**Selection of a crystal with a target mean nearest-neighbour distance from crystals that contain antimony**

Calculations with GFN1-xTB in tblite 0.8.0 were performed for one candidate at a time, in order to identify among 11 crystals that contain antimony one whose mean nearest-neighbour distance is 2.391 Å, within 0.009 Å.

The mean atomic mass of each candidate is already known and is listed below.

```
candidate	structure	mean atomic mass (u)
B7SbP8	Pmm2	27.83
Al2Ga2SbAsP2	C2	56.51
In4SbAs2P	Amm2	95.23
Ga6SbAs3P2	Cm	68.90
Al3Ga3SbP5	P3m1	47.23
In8SbAs2P5	R3m	84.06
In4SbAs2P	P3m1	95.23
Al3GaSbAs3	Ima2	62.15
Ga4In2SbAs5	P3m1	83.74
Al2Ga4SbAs2P3	Cm	58.12
Al12SbAsP10	Amm2	34.59
```

Among crystals that contain antimony, a higher mean atomic mass has been found in earlier results to go mostly with a larger mean nearest-neighbour distance, and the choice of candidates was guided accordingly.

1. The search was begun with Al2Ga4SbAs2P3, for which 2.437 Å was obtained.
2. The target having been exceeded, Al2Ga2SbAsP2 was chosen for its lower mean atomic mass of 56.51 u. Its calculation gave 2.416 Å.
3. Too high a result led to the choice of a crystal with a lower mean atomic mass, namely Al3Ga3SbP5 (47.23 u), which yielded 2.418 Å.
4. Against the rule of thumb, Al3Ga3SbP5 led away from the target. The mean atomic mass is thus not the sole factor, and further candidates were considered. A crystal with a lower mean atomic mass was needed after this high value, and Al12SbAsP10, at 34.59 u, was calculated, giving 2.393 Å.

With this, the sought crystal was found after four runs in total.